For Ti2SnPbO6 (P4/mmm), we search for the pressure that brings the minimum direct gap to 1.518 eV within 0.008 eV. Each run is an mBJ calculation in VASP 6.6.1. All structures used here were first relaxed with PBE. We can run the calculation at 0, 3, 6 and 12 GPa, and at no other setting.

A first run at 6 GPa yields 1.606 eV. The value is above the target. With only one point we cannot tell the direction, so we try 3 GPa next and get 1.647 eV. Drawing a straight line through the last two results, we expect the target at about 12.4 GPa. The nearest setting we can use is 12 GPa, and it gives 1.522 eV. This is within the tolerance, so the search ends here.